### Dependence of the mean nearest-neighbour distance of Sn (I4_1/amd) on the biaxial strain in the (110) plane

The question here is which biaxial strain in the (110) plane gives Sn (I4_1/amd) a mean nearest-neighbour distance of 3.022 Å, within 0.001 Å. It is answered by a series of PBEsol calculations in VASP. Calculations are available only at the settings -0.5, 0, +0.5 and +1 %.

At +1 %, the first calculation yields 3.024 Å.
The value so far is too high. Since stretching a crystal usually moves its atoms apart, the next run used 0 %, which gave 3.018 Å.
A linear estimate from the last two results places the target near +0.67 %. The closest setting that can be used is +0.5 %, and it yields 3.021 Å.
This is close enough to the target of 3.022 Å, and the search stops.